What strain along [010] under uniaxial stress puts the band gap of LaCuS2 (P2_1/c) at 1.39 eV? Within 0.01 eV is good enough. We try settings one by one with PBE in SIESTA 5.4.2. Runs are possible at -2, -1, 0, +1 and +2 %. That's the full list.

Let's begin at 0 %. We get 1.32 eV. That's too low. One run doesn't tell us which way to go. So we try +2 % next. It gives 1.25 eV. Put a straight line through those two points. The target sits at roughly -2.0 %. We run -2 %, the nearest setting, and get 1.39 eV. That is within the tolerance. We stop here.